## Finding a crystal with a wanted band gap among crystals that contain tellurium

I searched 9 crystals that contain tellurium for a band gap of 3.00 eV, allowing 0.08 eV. The calculations were made with r2SCAN0 in the unnamed code, one candidate after another.

Each candidate's mean atomic mass, known in advance, is given below:

| candidate | mean atomic mass (u) |
|---|---|
| GeSn4Te5 (R-3m) | 118.5 |
| MgCdTeS (Cm) | 74.1 |
| LiAlTe2 (I-42d) | 72.3 |
| Zn2GaAgTe4 (I-42m) | 102.3 |
| GaAgHg2Te4 (I-42m) | 136.1 |
| Mg2Cd2TeS3 (Cm) | 62.2 |
| MgCdTe2 (Cm) | 98.0 |
| Mg2Cd2Te3S (Cm) | 86.0 |
| GePb4Te5 (R-3m) | 153.9 |

In earlier results for crystals that contain tellurium, the mean atomic masses and band gaps mostly move in opposite directions, a higher mean atomic mass going with a smaller band gap. I used this when choosing among the candidates.

1. The first candidate was Zn2GaAgTe4, for which the band gap came out as 2.64 eV.
2. The result being too low, the next candidate was Mg2Cd2Te3S, which has a lower mean atomic mass (86.0 u). It gave 2.95 eV.

That result identifies the crystal I was looking for, and no further candidates were examined.